Which of 9 films with (010) faces has a work function of 5.329 eV, within 0.040 eV? The work function is calculated with WC in SIESTA, one candidate at a time.

For each candidate, the mean nearest-neighbour distance is already known from previous calculations:

\begin{tabular}{lrrr}
\hline
candidate & crystal structure & film & mean nearest-neighbour distance (Å) \\
\hline
NiPtSi2(010) & Pmn2\_1 & 10.8 Å & 2.34 \\
PdS2(010) & Pbca & 8.4 Å & 2.16 \\
In2CdSn3(010) & – & 10 Å, Cd at the surface & 3.10 \\
AlIn2Sn3(010) & – & 10 Å, Al at the surface & 2.97 \\
In2TlSn3(010) & – & 10 Å, Tl at the surface & 3.21 \\
W3Mo2Si10(010) & Fmmm & 7.8 Å & 2.55 \\
HfWO4(010) & Pmmm & 3.4 Å & 2.00 \\
CoNiSi2(010) & Pmn2\_1 & 15.4 Å & 2.27 \\
Si3Sn3Se2O10(010) & – & 10 Å, Se at the surface & 1.91 \\
\hline
\end{tabular}

Within films with (010) faces, the work function has mostly been smaller where the mean nearest-neighbour distance is larger, according to earlier results. This rule, limited to films with (010) faces, steers the choice of candidates. The search starts with NiPtSi2(010), which gives 4.831 eV. Since the result lies below the target, we turn to a crystal with a smaller mean nearest-neighbour distance. This is Si3Sn3Se2O10(010), at 1.91 Å, and it gives 5.357 eV. With this result the search is complete, and this is the crystal that was looked for.